Choice of strain along [001] under uniaxial stress for a target minimum direct gap in Si2GeN4 (Cc)

The task in this entry is to find the strain along [001] under uniaxial stress at which the minimum direct gap of Si2GeN4 (Cc) comes to 5.36 eV, with a tolerance of 0.01 eV. I use GLLB-SC in GPAW. The structures used here had been relaxed beforehand with PBEsol, not with the method of the calculations themselves. The available settings are limited to -3, -2, -1 and 0 %. No other settings can be run.

The first run, at 0 %, gives 5.42 eV. The first run used a setting at one end of the available range, and its result was too high. Only the settings on one side of it are left, so I run −2 % next. It gives 5.35 eV. The result falls inside the tolerance, and I stop the search at this point.